The aim is to find the biaxial strain in the (0001) plane at which TaNbC2 (R-3m) has a volume per atom of 11.147 Å³, to within 0.020 Å³. The runs use LDA in VASP 6.6.1. Calculations can be done at 0, +0.75, +1.5 and +2.25 % and at no other setting.

We start at 0 % and get 10.850 Å³. We are too low at the moment. Since stretching a crystal usually gives it more volume, +1.5 % is the sensible next step. It comes out at 11.052 Å³. Going by a straight line through the last two results, the target should be near +2.21 %. At +2.25 %, the nearest setting, we get 11.153 Å³. Close enough to the target of 11.147 Å³. The search ends after three runs.

Every calculation mentioned above appears below, in running order.

| strain (%) | volume per atom (Å³) |
|---|---|
| 0 | 10.850 |
| 1.5 | 11.052 |
| 2.25 | 11.153 |